## Search for the pressure that gives TaNbRu2 (P4mm) a target volume per atom

The question is at which pressure the volume per atom of TaNbRu2 (P4mm) reaches 15.11 Å³, within 0.02 Å³. Calculations with PBEsol in the unnamed code answer it. Only the settings 0, 2, 4 and 8 GPa are available for runs.

A first run at 0 GPa gives 15.57 Å³. Status: the value is too high. Known relation: pressure lowers the volume per atom. Next setting: 2 GPa. Result: 15.45 Å³. A straight line through the last two runs reaches the target at about 7.7 GPa. The nearest available setting is 8 GPa. It gives 15.11 Å³. This lies within the tolerance. The search ends after three runs.